## Finding the strain along [1-100] under uniaxial stress that gives Sr3MgPtO6 (R-3c) a target transverse strain

We want the transverse strain of Sr3MgPtO6 (R-3c) to come to -0.402 %, give or take 0.040 %, and we look for the strain along [1-100] under uniaxial stress that does this. Each run is a PET-MAD-S 1.6 calculation in UPET. The available settings are -1.6, -0.8, +0.8 and +1.6 %, and no others can be used for a run.

The first run, at -0.8 %, gives 0.203 %. So far the result is too high. We know that a crystal that is stretched in one direction usually shrinks across it, and this tells us which side to move to. The next setting is +1.6 %, and it gives -0.385 %. This is close enough to -0.402 %, so the search is complete after two runs.